For YScN2 (C2/m), the aim is to find the strain along [010] under uniaxial stress at which the band gap becomes 0.416 eV, within 0.010 eV. This was done with r2SCAN, using VASP. Keep in mind that we can run it at -4.5, -3, -1.5 and 0 %, and at no other setting.

At 0 %, the first calculation gave 0.472 eV. Next comes −3 %, with a result of 0.337 eV. The reason for this choice is that the first run, at an end of the available settings, gave a value that was too high, which leaves only one side open. A linear estimate from the last two runs gives about −1.2 %. The next run was therefore at −1.5 %, the nearest available setting, with a result of 0.421 eV. This result is close enough to 0.416 eV, so no further runs are needed. The search took three runs in total.